### Dependence of the density of Ba2SrTi3O9 (Cmmm) on biaxial strain in the (001) plane

At which biaxial strain in the (001) plane does the density of Ba2SrTi3O9 (Cmmm) come to 5.822 g/cm³, within a tolerance of 0.020 g/cm³? This is established through calculations with SevenNet-l3i5 using SevenNet. Results can be obtained at -3, -1.5, 0, +1.5 and +3 %, and at no other settings.

An initial calculation at 0 % yields 5.600 g/cm³. It is known that stretching a crystal usually lowers its density. As the value at this stage is too low, the search proceeds to -1.5 %, which gives 5.705 g/cm³. A linear estimate based on the last two results places the target near -3.2 %. The run is therefore made at -3 %, the closest available setting, and yields 5.809 g/cm³. The value falls within the accepted tolerance, which brings the search to an end after three runs.